# Finding a crystal with a wanted defect formation energy among point defects in crystals that contain hafnium

Which of 13 point defects in crystals that contain hafnium has a defect formation energy of -4.633 eV, within 0.500 eV? We calculate the defect formation energy for one candidate at a time with r2SCAN+rVV10 in the unnamed plane-wave code. Earlier calculations give the outward shift of the neighbours of each candidate:

```
candidate      crystal structure                                                            defect  mean outward shift of neighbours (Å)
Hf2TaNbC4                   C2/m                        Hf vacancy (site 3 of 3), cell of 31 atoms                                   0.1
ZrHf3C4                     Pmmm                        Hf vacancy (site 1 of 2), cell of 31 atoms                                   0.1
HfPtSn2S8                   P3m1                  Sn-on-S antisite (site 7 of 8), cell of 36 atoms                                   0.1
Zr2HfTiO8                   C222                               Hf-on-Zr antisite, cell of 36 atoms                                   0.0
HfSn2SeS5                   P3m1                 Hf-on-Sn antisite (next to 6 S), cell of 36 atoms                                   0.0
Hf5NbC6                    P-3m1                        Hf vacancy (site 3 of 3), cell of 47 atoms                                   0.1
ZrHf2Si4SnO16               Immm                         O vacancy (site 2 of 5), cell of 23 atoms                                   0.1
ZrHf3O8                    P-42m                                      Zr vacancy, cell of 47 atoms                                   0.2
HfTiPb2O6                   P4mm                        O vacancy (next to 1 Hf), cell of 29 atoms                                   0.2
CaHf2PbO6                   Imm2                               Ca-on-Pb antisite, cell of 40 atoms                                  -0.1
ZrHfTi2W8                   P3m1  W-on-Ti antisite (next to 3 Ti, 12 W and 1 Zr), cell of 36 atoms                                   0.0
Hf3ZnN                      Cmcm                       Hf vacancy (14-fold site), cell of 29 atoms                                   0.1
ZrHfO4                    I4_1/a                               Zr-on-Hf antisite, cell of 24 atoms                                   0.0
```

In point defects in crystals that contain hafnium, a larger outward shift of the neighbours tends to come with a higher defect formation energy. Earlier results show this, and it steers the next pick.

First comes the W-on-Ti antisite in ZrHfTi2W8, with a result of 1.112 eV. We need to come down, so we choose the Ca-on-Pb antisite in CaHf2PbO6, whose outward shift of the neighbours is smaller, at -0.1 Å. This gives -4.350 eV. This crystal fits. No further candidate is needed.